The question is which of 11 crystals that contain hafnium has a Debye temperature of 304.77 K, within 10.00 K. The Debye temperature is calculated one candidate at a time with PET-OMat-S in UPET. Earlier calculations give the mean nearest-neighbour distance for every candidate. The following table lists them.

\begin{tabular}{lrr}
\hline
candidate & structure & mean nearest-neighbour distance (Å) \\
\hline
Zr3Hf2C5 & R-3m & 2.3384 \\
HfNbGa4 & Pmmm & 2.6473 \\
HfTa4W2C7 & R3m & 2.2190 \\
Hf3VN4 & Pm-3m & 2.2357 \\
ZrHfV2N4 & Cmmm & 2.1852 \\
HfTiSi2Ge2 & C2 & 2.6387 \\
Zr3Hf5S4 & Cm & 2.6403 \\
ZrHf4N5 & R-3m & 2.2594 \\
Hf2NbVN4 & Cm & 2.1367 \\
ZrHf3N4 & Cmmm & 2.2568 \\
HfNi2PtSi4 & Pm & 2.3742 \\
\hline
\end{tabular}

Earlier results for crystals that contain hafnium show that those with a larger mean nearest-neighbour distance mostly have a lower Debye temperature. This trend guides the choice of candidates.

1. We start with ZrHf4N5. The calculation gives 481.59 K.
2. The target is lower than this result. A candidate with a larger mean nearest-neighbour distance is therefore chosen. HfTiSi2Ge2, at 2.6387 Å, gives 442.20 K.
3. This is too high. A crystal with a larger mean nearest-neighbour distance is next: HfNbGa4, with 2.6473 Å. It gives 311.54 K.

HfNbGa4 meets the target with 311.54 K. The search took three runs.